### Search over biaxial strain in the (001) plane for a set minimum direct gap of LiC (Immm)

The minimum direct gap of LiC (Immm) should come to 3.646 eV (tolerance 0.020 eV). The biaxial strain in the (001) plane is varied, and each setting is calculated with PBE in GPAW. Runs can be done only at -2, -1, 0, +1 and +2 %.

Starting at -2 %, the calculation gives 3.405 eV. First run used the outermost setting, and the value was too low. That leaves settings on one side only. Next: 0 %, which gives 3.569 eV.

A straight line through the last two runs reaches the target at about +0.9 %. The nearest available setting is +1 %, which gives 3.649 eV. That is within the tolerance of the target, so the search stops here.